The task is to find the biaxial strain in the (100) plane at which the density of Cd2Hg2Te3S (Pm) reaches 6.828 g/cm³, within 0.010 g/cm³. Calculations with Stillinger-Weber in LAMMPS 22 Jul 2025 answer it. Only -2.4, -1.2, 0, +1.2 and +2.4 % can be used. Other settings are not available for runs.

The opening run uses 0 %. It yields 6.891 g/cm³. So far the result is too high. Since stretching a crystal usually lowers its density, the search moves to +1.2 %. That run gives 6.822 g/cm³. This is within the tolerance. The search ends.